It is to be determined at which pressure the lattice parameter a of NaV2O5 (Pmmn) reaches 3.63 Å, within 0.01 Å. This is answered by calculations with PBEsol in VASP. Runs are possible at the following settings only: 0, 3, 6 and 12 GPa.

The first run is made at 0 GPa and gives 3.58 Å. Because the first run was placed at the end of the available range and its value was too low, the search is restricted to the settings on one side. The next run uses 6 GPa, and 3.63 Å is obtained. The search therefore ends, the target of 3.63 Å having been reached within the tolerance after two runs.